Search for a target bulk modulus among crystals of space group P-43m

The search seeks, among 17 crystals of space group P-43m, one with a bulk modulus of 69.9 GPa to within 5.0 GPa, calculating each candidate in turn with PBE in CP2K 2026.2.

Earlier calculations give the following formation energies for the candidates.

```json
[
  {"candidate": "NbCu3S4", "formation energy (eV/atom)": -0.63},
  {"candidate": "Ga4SbAs3", "formation energy (eV/atom)": -0.28},
  {"candidate": "In4SbAs3", "formation energy (eV/atom)": -0.20},
  {"candidate": "Y3GaN4", "formation energy (eV/atom)": -1.10},
  {"candidate": "Al4SbAs3", "formation energy (eV/atom)": -0.40},
  {"candidate": "AlIn3Sb4", "formation energy (eV/atom)": -0.13},
  {"candidate": "SrLi3InTe4", "formation energy (eV/atom)": -0.78},
  {"candidate": "Si3Sn5", "formation energy (eV/atom)": 0.16},
  {"candidate": "Rb4SnS4", "formation energy (eV/atom)": -0.94},
  {"candidate": "SiSn3C4", "formation energy (eV/atom)": 0.67},
  {"candidate": "SrLi3ScTe4", "formation energy (eV/atom)": -1.02},
  {"candidate": "Li3NbTe4", "formation energy (eV/atom)": -0.75},
  {"candidate": "TiSi3Ge4", "formation energy (eV/atom)": 0.23},
  {"candidate": "Ge3C5", "formation energy (eV/atom)": 0.72},
  {"candidate": "Si3Ge5", "formation energy (eV/atom)": 0.04},
  {"candidate": "SiGe4Pb3", "formation energy (eV/atom)": 0.23},
  {"candidate": "NbAg3S4", "formation energy (eV/atom)": -0.51}
]
```

Among crystals of space group P-43m, a higher formation energy has mostly gone with a higher bulk modulus in earlier results. The choice of candidates follows this rule. Calculation begins with NbCu3S4, whose bulk modulus is 39.8 GPa. Since the value is too low, In4SbAs3 follows, with its higher formation energy of -0.20 eV/atom. The result is 44.9 GPa. To raise the result, Si3Ge5, with a higher formation energy of 0.04 eV/atom, is calculated next: 69.7 GPa. This crystal is therefore the one sought, and the search ends.